# Pressure as a means of setting the lattice parameter a of Al2PN (P3m1)

For Al2PN (P3m1), the question is which pressure brings the lattice parameter a to 3.455 Å, within 0.004 Å. This is answered by calculations with PET-OMat-S in UPET. Runs are limited to 0, 2.5, 5 and 7.5 GPa, and no intermediate settings are available.

Starting at 0 GPa, we obtain 3.484 Å.

Physically, pressure usually shortens the lattice parameters. As the value so far is too high, the next run was made with 2.5 GPa, which yields 3.453 Å. The target value is thus reached within the tolerance, and the search ends at this point.